We search 11 crystals of space group R3 for one with an effective electron mass of 0.244 mₑ, give or take 0.010 mₑ, running WC in SIESTA 5.4.2 for one candidate at a time.

The minimum direct gaps of the candidates come from earlier calculations and are listed below.

```
candidate	minimum direct gap (eV)
ScAlGaInO6	2.89
KNaNb2O6	1.89
ScIn3O6	2.07
ZnCdGe2O6	1.88
ScGa2InO6	2.75
ScGa2InS6	1.29
Al3GaSe6	0.75
ScGa2InSe6	0.53
ScAlIn2O6	2.77
Hf2ZnCdO6	3.55
ZnCdSn2O6	1.09
```

The choice follows a trend from earlier results: in crystals of space group R3, the minimum direct gap and effective electron mass mostly rise together, so a larger minimum direct gap points to a larger effective electron mass.

1. The calculation for KNaNb2O6, our first pick, gives 0.558 mₑ.
2. Since the value is too high, we try ScGa2InSe6, which has a smaller minimum direct gap (0.53 eV). Result: 0.074 mₑ.
3. The linear estimate from the last two results points to a minimum direct gap near 1.01 eV. The closest remaining candidate is ZnCdSn2O6, at 1.09 eV. Result: 0.159 mₑ.
4. A straight line through the last two results puts the target at a minimum direct gap of about 1.65 eV. Of the candidates left, ZnCdGe2O6 comes nearest (1.88 eV) and gives 0.195 mₑ.

End of search: four runs give no match. Going by the rule and the results, the wanted crystal needs a minimum direct gap from 1.88 eV to 1.89 eV. The remaining candidates all lie outside that window, and ZnCdGe2O6 comes closest with 0.195 mₑ.